I searched for the pressure that gives RuMoTe2Se2 (P2/m) a lattice parameter b of 3.6392 Å, accepting a deviation of 0.0040 Å. All runs used PBE with GPAW 26.7.0. It should be said that the calculations are restricted to 0, 1, 2 and 4 GPa.

At 0 GPa, the calculation gives 3.6508 Å. At this point the result is too high. It is known that pressure usually shortens the lattice parameters, so the search moves to 2 GPa. This gives 3.6136 Å. Linearly, the target would be reached at about 0.6 GPa. The nearest setting available is 1 GPa, and it yields 3.6317 Å. This concludes the search without success. The results for 0 GPa and 1 GPa lie on either side of the target of 3.6392 Å, and no setting exists between them, but both miss the tolerance. Closest is 1 GPa, which gives 3.6317 Å. Linear interpolation puts the target at approximately 0.6 GPa.